For TaReSi (Ima2), I searched for the biaxial strain in the (100) plane that sets its volume per atom to 14.926 Å³, within 0.007 Å³, using PBEsol in GPAW 26.7.0. Only the following settings could be computed: 0, +0.5, +1 and +1.5 %.

The first calculation, at 0 %, comes out at 14.779 Å³. So far the value was too low. It is well established that stretching a crystal usually gives it more volume, so the next setting to try was +1 %, and it gave 14.877 Å³. Fitting a straight line to the last two runs points to about +1.50 %. The nearest setting, +1.5 %, gives 14.923 Å³. That result lies within the tolerance, so three runs were all it took.

The table below lists every run I have just described, in the order in which I carried them out.

\begin{tabular}{lr}
\hline
strain (\%) & volume per atom (Å³) \\
\hline
0 & 14.779 \\
1 & 14.877 \\
1.5 & 14.923 \\
\hline
\end{tabular}